## Which of the crystals with the rock-salt structure reaches the target maximum zone-centre phonon frequency without LO shift

Which of 12 crystals with the rock-salt structure reaches a maximum zone-centre phonon frequency without LO shift of 273 cm⁻¹ within 10 cm⁻¹? We answer this by calculating each candidate in turn with revTPSS in VASP 6.6.1. Earlier calculations give the volume per atom of each candidate, as the table lists.

| candidate | volume per atom (Å³) |
|---|---|
| LuTe | 26.77 |
| ScN | 11.50 |
| CdO | 13.23 |
| LuS | 19.12 |
| TiC | 10.09 |
| CaO | 14.06 |
| BaO | 21.75 |
| MgO | 9.44 |
| PbS | 26.27 |
| YAs | 24.34 |
| YSb | 29.27 |
| AgCl | 21.04 |

The search draws on earlier results for crystals with the rock-salt structure, in which the maximum zone-centre phonon frequency without LO shift is mostly lower where the volume per atom is larger.

Our first calculation, on TiC, returns 554 cm⁻¹. Too high. The next candidate, YAs, has a larger volume per atom (24.34 Å³) and yields 186 cm⁻¹. A linear estimate from the last two results suggests a volume per atom of about 20.97 Å³. Among those left, AgCl is nearest, at 21.04 Å³. Its result is 118 cm⁻¹. Contrary to the rule of thumb, AgCl takes the value further from the target. The volume per atom alone does not decide the outcome, and we continue. Since the value lies below the target, we choose a smaller volume per atom and calculate CdO (13.23 Å³), which gives 272 cm⁻¹. It is the crystal the search is after, so no further candidate is checked.